Adjustment of the mean nearest-neighbour distance of Sr2TiSnO6 (P4/mmm) by pressure

The aim is to determine the pressure for which Sr2TiSnO6 (P4/mmm) attains a mean nearest-neighbour distance of 2.116 Å, within a tolerance of 0.001 Å. The calculations are carried out in SIESTA with vdW-DF-cx. Calculations are available only at the following settings: 0, 2.5, 5 and 7.5 GPa.

Starting at 0 GPa, the value obtained is 2.135 Å. So far the result is too high. It is known that pressure usually brings the atoms closer together. The search therefore moves to 2.5 GPa, which yields 2.125 Å.

Linear estimation from the two latest results suggests a setting of about 4.8 GPa. The nearest one available, 5 GPa, returns 2.116 Å. This is close enough to the target of 2.116 Å to satisfy the tolerance. The search therefore ends, having required three runs.